The aim is to find, among 9 crystals of space group Pmm2, a crystal whose minimum direct gap is 0.755 eV to within 0.050 eV. Candidates were calculated one after another using PBE in CP2K. Before these calculations, all structures were relaxed with PBE+D3(BJ).

The following table gives the previously known mean atomic mass for every candidate.

```
candidate   mean atomic mass (u)
W3MoTe8                   139.02
HfTiGe2O8                  41.63
ZrGePb2O6                  67.42
W3MoTe2Se6                114.71
W3MoSe8                   106.60
Sr2ZrGeO6                  43.51
W3MoS8                     75.33
HfSiGe2O8                  39.99
WMo3Se8                    91.95
```

Within crystals of space group Pmm2, the mean atomic mass and the minimum direct gap have mostly moved in opposite directions in earlier results, those with a higher mean atomic mass having a smaller minimum direct gap. The next candidate is chosen accordingly.

For W3MoTe2Se6, the first candidate, the calculated minimum direct gap is 0.929 eV.

The next candidate is W3MoTe8, selected for its higher mean atomic mass of 139.02 u, since the previous value was too high. Its result is 0.726 eV.

This crystal meets the target within the tolerance and is the one sought.